### Screening crystals that contain silicon by band gap

Which of 11 crystals that contain silicon has a band gap of 2.537 eV, within 0.100 eV? To find out, I calculated the band gap of the candidates one at a time with HSE12 in VASP. The structures were not relaxed in these calculations but had been relaxed with r2SCAN before.

For all candidates the mean atomic mass was already available, as follows:

```
candidate	mean atomic mass (u)
Si7Sn (P-4m2)	39.41
Si7SnC8 (F-43m)	25.71
Nb3Si (Pm-3n)	76.70
Si4GeC5 (P3m1)	24.50
Li2MgSiSe3S (Cm)	41.91
ZrSi4C5 (P3m1)	26.36
SrGaSiH (P3m1)	46.61
MgCu2SiSe3S (Cm)	56.06
CaMgSi2P4 (I-4)	30.56
SiO2 (Pbca)	20.03
Si3GeC4 (P3m1)	25.62
```

To choose the next candidate, I relied on earlier results for crystals that contain silicon: those with a higher mean atomic mass mostly show a smaller band gap.

The first candidate was SiO2, for which the band gap came out as 8.622 eV.

To bring the value down, the next crystal needed a higher mean atomic mass. I took MgCu2SiSe3S, with 56.06 u, and the result was 2.597 eV.

The search can stop here, as this crystal matches the target value, 2.537 eV.